Aim: the pressure that brings the density of Re (hcp) to 21.6 g/cm³, within 0.1 g/cm³. Method: EAM in LAMMPS. My calculations are restricted to the settings 0, 2.5, 5 and 10 GPa, so I cannot evaluate any value in between.

I begin with a run at 0 GPa and obtain 21.0 g/cm³. The result so far is too low. Since pressure raises the density, I move to 2.5 GPa, which gives 21.2 g/cm³. I continue further in the same direction, to 5 GPa. The result is 21.3 g/cm³. From a straight line through the last two results, I expect the target near 12.5 GPa. At 10 GPa, the nearest setting I can use, the result is 21.6 g/cm³. That meets the target of 21.6 g/cm³ within the tolerance, and the search ends after four runs.

The table below lists all runs described above, in the order in which I made them.

| pressure (GPa) | density (g/cm³) |
|---|---|
| 0 | 21.0 |
| 2.5 | 21.2 |
| 5 | 21.3 |
| 10 | 21.6 |